KYS2 (R-3m) with the biaxial strain in the (0001) plane varied to match a required band gap

We wanted to find the biaxial strain in the (0001) plane at which the band gap of KYS2 (R-3m) came to 2.529 eV, within 0.020 eV, and answered this with PBE calculations in the unnamed plane-wave code. Only -3, -1.5, 0, +1.5 and +3 % were open to calculation, so the answer had to be chosen from among these values.

At 0 %, the first calculation gave 2.359 eV. The value was too low. Since one run could not tell us the direction, we tried -3 % next and obtained 2.132 eV. Since the last step had gone the wrong way, we tried +1.5 % instead, which gave 2.446 eV. The linear estimate from the last two runs was about +2.7 %. The closest setting available was +3 %, and it gave 2.518 eV. The value was within the tolerance of the target, which ended the search.